In2SeS (R3m): minimum direct gap controlled by number of layers

The aim was to find the number of layers for which the minimum direct gap of In2SeS (R3m) equals 0.78 eV within 0.05 eV. All runs used LDA in SIESTA 5.4.2. Prior to these calculations, the geometries were relaxed with r2SCAN+D3(BJ). Calculations are available only at the following settings: 1, 2, 3 and 4 layers.

The first run, at 2 layers, gives 1.14 eV. This is too high, and since the direction of change is not yet known, a second run was made at 3 layers. It gives 0.90 eV.

Since the last step was in the correct direction but insufficient, we continued to 4 layers, which gives 0.77 eV. This agrees with the target of 0.78 eV within the tolerance, and the search ends after three runs.